Target: a lattice parameter a of 6.26 Å ± 0.02 Å for LaTe (rock salt). Setting varied: share of Te replaced by P. Method: PET-OMAD-S in UPET. Runs are available only at 0, 25, 50, 75 and 100 %.

A first calculation at 100 % yields 5.99 Å. A run at one limit of the range gave a value that is too low. The search can only move inward from there. Next comes 50 %, with a result of 6.20 Å. The last two results, joined by a straight line, point to about 36 %. We run the nearest available setting, 25 %, and obtain 6.29 Å. Between the adjacent settings 25 % and 50 % the result crosses 6.26 Å, yet neither run is within the tolerance. Of the two, 25 % is closer, giving 6.29 Å. A linear estimate puts the crossing at about 33 %.